# What thickness of a film with (111) faces gives NbCo3 (Cu3Au type) the density of states near the Fermi level we are after

Our target is a density of states near the Fermi level of 1.37 states/eV per atom for NbCo3 (Cu3Au type), within 0.02 states/eV per atom, and the setting to vary is the thickness of a film with (111) faces. Each run is a PBE calculation in FLEUR MaX-R8.1. Before any of these values were calculated, the structures were relaxed using PBEsol. The choice is limited, as the calculations can be carried out only at 6.2, 8.3, 10.3 and 12.4 Å.

The first run, at 12.4 Å, gives 1.33 states/eV per atom. The search began at an extreme setting, and the result came out too low. That leaves settings on one side only. Trying 10.3 Å next gives 1.38 states/eV per atom. That lies within the tolerance, and no further runs are needed.